# Screening crystals of space group Cmc2_1 for a given maximum zone-centre phonon frequency without LO shift

Sought: a crystal among 11 crystals of space group Cmc2_1 with a maximum zone-centre phonon frequency without LO shift of 268.28 cm⁻¹, to within 20.00 cm⁻¹. Calculations use r2SCAN in the unnamed plane-wave code, one candidate after another. Already available for each candidate is its mean atomic mass, as follows.

\begin{tabular}{lr}
\hline
candidate & mean atomic mass (u) \\
\hline
Ga3SbN2 & 59.82 \\
Al3BN4 & 18.47 \\
Mg2AsN3 & 27.59 \\
Ga3PN2 & 44.69 \\
Ga3AsN2 & 52.02 \\
Ag2SnTe3 & 119.54 \\
Ag2SiTe3 & 104.44 \\
Ti2N2O & 27.95 \\
Cu2SiS3 & 41.89 \\
MgZrTiO5 & 30.42 \\
MoP2 & 52.63 \\
\hline
\end{tabular}

Within crystals of space group Cmc2_1, mean atomic mass and maximum zone-centre phonon frequency without LO shift mostly move in opposite directions in earlier results, with a higher mean atomic mass giving a lower maximum zone-centre phonon frequency without LO shift. This guides which candidate comes next. First up is Ti2N2O, with a result of 879.38 cm⁻¹. The result is too high. Next is Ag2SiTe3, whose mean atomic mass is higher at 104.44 u, and it gives 366.24 cm⁻¹. By a straight line through the last two results, the target lies at a mean atomic mass of roughly 119.04 u. Next is Ag2SnTe3 (119.54 u), with a result of 192.54 cm⁻¹. The results and the rule behind the search point to a mean atomic mass between 104.44 u and 119.54 u, and none of the untried candidates lies within that range. Of the crystals computed in three runs, Ag2SnTe3 came closest, at 192.54 cm⁻¹.